**On the choice of pressure for a specified mean nearest-neighbour distance in Cs2TlAuI6 (P4/mmm)**

We determine the pressure for which the mean nearest-neighbour distance of Cs2TlAuI6 (P4/mmm) comes to 2.99 Å, within 0.01 Å, by a sequence of calculations with r2SCAN in VASP. At settings other than 0, 2, 4 and 8 GPa, no runs could be done.

At 0 GPa, the first calculation yields 3.17 Å. The current result is too high, and pressure usually brings the atoms closer together. This fixes the side on which the next setting is chosen. At 2 GPa the calculation gives 3.10 Å.

A straight line through the last two runs reaches the target at about 5.1 GPa. The nearest available setting is 4 GPa, which gives 3.06 Å. Drawing a straight line through the two most recent results gives an estimate of about 7.5 GPa. At the nearest available setting, 8 GPa, the value is 2.98 Å. The result therefore agrees with the target of 2.99 Å within the tolerance, and no further run is needed.

The following table records each run in the sequence in which it was made.

| pressure (GPa) | mean nearest-neighbour distance (Å) |
|---|---|
| 0 | 3.17 |
| 2 | 3.10 |
| 4 | 3.06 |
| 8 | 2.98 |